The question is which of 10 films that contain gallium has an ionisation energy of 5.67 eV, within 0.03 eV. The ionisation energy is calculated with PBE in VASP, one candidate at a time. Values of the band gap from earlier calculations are available for all candidates and are shown below.

```
candidate	crystal structure	film	band gap (eV)
GaInAs2(010)	Cm	4.2 Å	1.5
Ga4InSb2As3(010)	Imm2	8.5 Å	0.4
AlGa2N3(11-20)	P3m1	9.5 Å	1.7
Al3Ga2As5(11-20)	R3m	6.1 Å	0.3
Ga2S3(010)	Cc	9.8 Å	1.8
Ga4SbAs2P(010)	Cm	8.2 Å	1.0
GaCuAsBr(11-20)	R3m	4.1 Å	1.8
Al2GaIn2P5(11-20)	R3m	6.0 Å	0.7
AlGaSbP(11-20)	–	8 Å, Sb at the surface	1.2
Ga2CS(11-20)	R3m	8.8 Å	0.7
```

Earlier results for films that contain gallium point to a tendency for the ionisation energy to be higher when the band gap is larger, and the search makes use of this. Starting with GaInAs2(010), the calculation gives 5.15 eV. To bring the result up, a crystal with a larger band gap is needed, and Ga2S3(010), with a band gap of 1.8 eV, gives 6.23 eV. Following a straight line through the last two results, the target should lie at a band gap of about 1.6 eV. The nearest candidate still available is AlGa2N3(11-20), with 1.7 eV, and it gives 5.67 eV. The result lies within the allowed deviation from the target, and this crystal ends the search.